## Finding the strain along [110] under uniaxial stress that gives PbTiO3 (P4mm) the wanted mean nearest-neighbour distance

The goal is a mean nearest-neighbour distance of 2.0129 Å for PbTiO3 (P4mm), within 0.0007 Å. We vary the strain along [110] under uniaxial stress and calculate each setting with SevenNet-l3i5+D3(BJ) in SevenNet. Only -0.75, 0, +0.75 and +1.5 % are available as settings for the runs.

Starting at 0 %, we obtain 2.0084 Å. So far the result is too low. We know that stretching a crystal usually moves its atoms apart, so the next run uses +0.75 % and gives 2.0127 Å. The result falls within the tolerance, and we stop after two runs.